We wish to determine the biaxial strain in the (0001) plane for which LuYO3 (P3m1) has a volume per atom of 12.79 Å³, allowing a tolerance of 0.02 Å³. Each trial is a calculation with r2SCAN, carried out in VASP. The search is restricted to the settings at which runs can be performed, namely -3, -2, -1 and 0 %.

The first run, at 0 %, gives 13.16 Å³. As the value found so far is too high and stretching a crystal usually gives it more volume, the search continues with -2 %. The result at this setting is 12.92 Å³.

A straight line through the last two runs reaches the target at about -3.1 %. The nearest available setting is -3 %, which gives 12.80 Å³. This lies within the tolerance of the target, and the search ends here after three runs.